Search over pressure for a target lattice parameter a of MgZn2CdO4 (P3m1)

Goal: the pressure at which the lattice parameter a of MgZn2CdO4 (P3m1) reaches 3.304 Å, within 0.008 Å. Calculations use MACE-MPA-0+D3(BJ) in MACE. Calculations can be done for 0, 4, 8 and 16 GPa and for no other settings.

The first run is at 0 GPa. It gives 3.324 Å. Pressure usually shortens the lattice parameters. The value so far is too high. So 4 GPa is tried next. It gives 3.285 Å. The search ends without a match. Settings 0 GPa and 4 GPa bracket the target of 3.304 Å. Neither is close enough. 4 GPa comes closest, with 3.285 Å. Interpolating between the two gives about 2.1 GPa.